### Finding the wanted Fermi velocity among crystals that contain copper

The task is to find, among 11 crystals that contain copper, one whose Fermi velocity is 5.6 ×10⁵ m/s, within 0.3 ×10⁵ m/s. I calculate candidates one by one with PBE in GPAW 26.7.0. We already have the mean nearest-neighbour distance for every candidate from earlier calculations. They are:

| candidate | structure | mean nearest-neighbour distance (Å) |
|---|---|---|
| CoCuSnBi | P3m1 | 2.590 |
| AlNiCuW | P4mm | 2.543 |
| ZrCu2Hg | Heusler | 2.777 |
| CuPbO2 | P4/mmm | 2.162 |
| CuRu | CsCl type | 2.562 |
| LiCu2 | P6/mmm | 2.463 |
| InCuSn | P3m1 | 2.720 |
| CoCuRu | I4mm | 2.506 |
| InCu | R-3m | 2.795 |
| AlNiCuAu | F-43m | 2.620 |
| CuMo | P4/mmm | 2.593 |

For crystals that contain copper, earlier results show the mean nearest-neighbour distance and the Fermi velocity mostly rising together. I use this to pick the next candidate. The first candidate is AlNiCuAu, with a Fermi velocity of 7.8 ×10⁵ m/s. Too high, so I move to a smaller mean nearest-neighbour distance. CoCuRu has 2.506 Å and comes out at 2.9 ×10⁵ m/s. A straight line through the last two results puts the target at a mean nearest-neighbour distance of about 2.569 Å. Of the crystals left, CuRu comes nearest (2.562 Å), and it gives 3.7 ×10⁵ m/s. Since the result lies below the target, I pick CuMo, whose mean nearest-neighbour distance is larger at 2.593 Å. It gives 5.5 ×10⁵ m/s. This meets the target 5.6 ×10⁵ m/s within the tolerance, and the search ends with this crystal.